We want to find the share of As replaced by Sb at which AlInAsP (Pmm2) has a band gap of 1.05 eV, with a tolerance of 0.05 eV. To do this, we run r2SCAN calculations in the unnamed plane-wave code at several settings. Runs were not possible at arbitrary settings. We could use 0, 33.3, 66.7 and 100 % and no others.

We begin at 100 % and obtain 0.00 eV. With the starting setting at one extreme and its result too low, the remaining options all lay in one direction. Following that direction, 66.7 % was run next and gave 0.17 eV.

We are closer but not there yet. Continuing in the same direction to 33.3 %, we find 0.40 eV. We moved in the right direction but stopped short of the target. Going on to 0 % gives 1.04 eV. That is close enough to the target of 1.05 eV, and no further runs were needed. In total the search took four runs.